Biaxial strain in its plane as a means of setting the minimum direct gap of GaIn3Se3S (single layer)

The question addressed here is what biaxial strain in its plane gives GaIn3Se3S (single layer) a minimum direct gap of 2.55 eV, allowing a deviation of 0.01 eV. It is answered by calculations with HSE06 in VASP. The geometries were taken from an earlier relaxation performed with r2SCAN. The setting may take the values -1.5, -0.75, 0, +0.75 and +1.5 % and no others.

The value obtained at 0 %, the starting point, is 2.38 eV.

Being below the target, the first value does not by itself indicate how to proceed, so -1.5 % is tried next and gives 2.54 eV.

This result is close enough to the target, within the stated tolerance, and the search ends at this point.